Which of 12 crystals that contain titanium has a volume per atom of 15.2 Å³, within 0.2 Å³? Candidates are calculated one after another with r2SCAN in the unnamed plane-wave code. The table lists the candidates with their known mean atomic masses.

```
candidate    structure  mean atomic mass (u)
Ti3VCN3           P4mm                 31.07
Zr2Ti2SiGe        C2/m                 63.15
TiVC2            P-6m2                 30.71
TiTaV2Ge2         P4mm                 79.33
Li2TiAl        Heusler                 22.18
Hf2TiTaSi4        Pmm2                 87.27
TiAl2BiO6          R32                 40.68
Zr2HfTiN4        I-4m2                 58.10
ZrHf2TiC2N2     P4/mmm                 68.51
TiZnAg2        Heusler                 82.25
TiAl5Cu         P4/mmm                 35.19
TiAl2Rh          P-6m2                 51.19
```

For crystals that contain titanium, earlier results show that the volume per atom is mostly larger where the mean atomic mass is higher. This rule guides which candidate comes next.

For Ti3VCN3, the first candidate, the calculation gives 9.4 Å³. With the result too low, TiTaV2Ge2 is chosen for its higher mean atomic mass of 79.33 u. It returns 15.0 Å³. This is the crystal the search was looking for, found after two runs.